Question: which of these 9 crystals that contain gallium reaches a band gap of 1.33 eV, within 0.10 eV? We answer it with PBE in GPAW, one candidate per run. We did not relax the structures with the same method. The relaxation was done before, with PBEsol. Below is the mean atomic mass of each candidate. These values are already known.

```
candidate	mean atomic mass (u)
AlGaB2P4 (Pmm2)	30
MgGa2O4 (spinel)	33
NbGaGeC (P3m1)	62
AlGa2InSe6 (R3)	76
AlGa7As8 (P-4m2)	70
Ga4SbAs3 (Cm)	78
ScGa2InO6 (R3)	40
Sc2GaInN4 (Pmm2)	41
Ga4Sb3P (P-43m)	84
```

We use a trend from earlier results. In crystals that contain gallium, a higher mean atomic mass usually comes with a smaller band gap.

Candidate 1 is AlGa2InSe6. We get a band gap of 0.00 eV. This is too low. So we pick a crystal with a lower mean atomic mass: Sc2GaInN4, with 41 u. It gives 1.59 eV. The value is above the target. So the next crystal should have a higher mean atomic mass. NbGaGeC has 62 u, and it gives 0.00 eV. The target was 1.33 eV. Based on the results and the rule behind the search, the mean atomic mass of the wanted crystal should lie between 41 u and 62 u. No candidate left to try has a mean atomic mass there. The nearest value came from Sc2GaInN4: 1.59 eV.